### Which of the crystals of space group I4mm has the wanted Fermi velocity

The target is a Fermi velocity of 3.870 ×10⁵ m/s, within 0.100 ×10⁵ m/s. There are 11 crystals of space group I4mm to choose from. Each is calculated in turn with r2SCAN in the unnamed plane-wave code. These calculations start from structures relaxed with a different method, PBEsol. The table below gives the mean atomic mass of each candidate, which is already known.

```
candidate  mean atomic mass (u)
AlCoCu                    49.82
TiVCd                     70.41
ScVCd                     69.44
AlNiPt                    93.58
TiAlCu                    46.13
AlCuRu                    63.87
CoNiCu                    60.39
HfVCd                    113.95
FeCoNi                    57.82
AlNiCu                    49.74
LuVCd                    112.77
```

Among crystals of space group I4mm, a higher mean atomic mass mostly goes with a lower Fermi velocity. This follows from earlier results and guides the search.

1. ScVCd is the first candidate. It gives 2.554 ×10⁵ m/s.
2. The value falls short of the target. AlNiCu, whose mean atomic mass is lower at 49.74 u, is calculated next. It gives 6.781 ×10⁵ m/s.
3. By a linear estimate, the target needs a mean atomic mass of about 63.31 u. Among the remaining crystals, AlCuRu is closest at 63.87 u. Its result is 3.082 ×10⁵ m/s.
4. Joining the last two results by a straight line points to a mean atomic mass near 60.86 u. CoNiCu is nearest among those left, with 60.39 u, and gives 3.940 ×10⁵ m/s.

This is the crystal we were looking for. No more candidates are needed.